Screening tellurium vacancies for a target defect formation energy

Here we look for a crystal among 12 tellurium vacancies with a defect formation energy of 2.675 eV, within 0.060 eV, calculating the defect formation energy with PET-OMAD-S+D3(BJ) in UPET candidate by candidate.

The outward shift of the neighbours of each candidate comes from earlier calculations and is collected in the following table.

| candidate | crystal structure | defect | mean outward shift of neighbours (Å) |
|---|---|---|---|
| In4TeSeS2 | P3m1 | Te vacancy, −1.5% biaxial strain in the (0001) plane, cell of 31 atoms | -0.42 |
| Al2TeSe | R3m | Te vacancy, cell of 27 atoms | -0.45 |
| Sb2As2Te3Se3 | R3m | Te vacancy (site 2 of 3), cell of 29 atoms | -0.20 |
| BiSb3Te6 | R3m | Te vacancy (site 4 of 6), cell of 29 atoms | -0.17 |
| InSbTe2Se | – | Te vacancy (next to 3 Sb), sheet, cell of 34 atoms | -0.07 |
| Zn5Te2S3 | C2 | Te vacancy, cell of 39 atoms | -0.31 |
| Zn3Te2S | P3m1 | Te vacancy (site 3 of 4), cell of 35 atoms | -0.51 |
| BiSb3Te4S2 | R3m | Te vacancy (site 3 of 4), cell of 29 atoms | -0.20 |
| CdTe | wurtzite | Te vacancy, cell of 35 atoms | -0.47 |
| PbBi4Te7 | P-3m1 | Te vacancy (site 3 of 4), cell of 35 atoms | -0.28 |
| BiSb3Te5Se | – | Te vacancy (site 2 of 5), sheet, cell of 19 atoms | -0.26 |
| SnBiSbTe4 | – | Te vacancy (next to 3 Sb and 3 Sn), sheet, cell of 27 atoms | -0.27 |

The choice here is guided by earlier results for tellurium vacancies, where a larger outward shift of the neighbours has mostly come with a lower defect formation energy.

1. The first crystal calculated is the Te vacancy in BiSb3Te5Se. Its defect formation energy is 1.733 eV.
2. Since the result is below the target, a crystal with a smaller outward shift of the neighbours comes next. The Te vacancy in CdTe, at -0.47 Å, gives 2.417 eV.
3. The value falls short, so the search turns to the Te vacancy in Zn3Te2S, whose outward shift of the neighbours is smaller at -0.51 Å. Its result is 2.661 eV.

This crystal is within the tolerance, and the search is complete.